Picking a crystal by bulk modulus among crystals that contain nickel

Here's a search through 9 crystals that contain nickel for a bulk modulus of 158 GPa (tolerance 3 GPa). Each bulk modulus is a PBEsol calculation in VASP 6.6.1, done one candidate at a time. For each candidate, the volume per atom is already available from earlier calculations:

```
candidate    structure  volume per atom (Å³)
ZrNiSi4           R-3m                 15.43
CoNiPd2           Pmm2                 12.66
ScAl2Ni3         P-3m1                 12.86
Al3Ni2Ru          Cmmm                 12.26
AlNi2As         Pmc2_1                 13.02
NiAg            P4/mmm                 13.44
TlNi2S2         I4/mmm                 17.33
CoNiPt            P3m1                 12.28
ScNi2      cubic Laves                 13.18
```

What helps here is that, in earlier results for crystals that contain nickel, a larger volume per atom has mostly come with a lower bulk modulus. So the volume per atom can guide which one to check. I started with ZrNiSi4, which gives 141 GPa. That's below the target. Next is NiAg, whose volume per atom is smaller at 13.44 Å³, and it gives 160 GPa. It's within the tolerance, so this is the one. Total: two runs.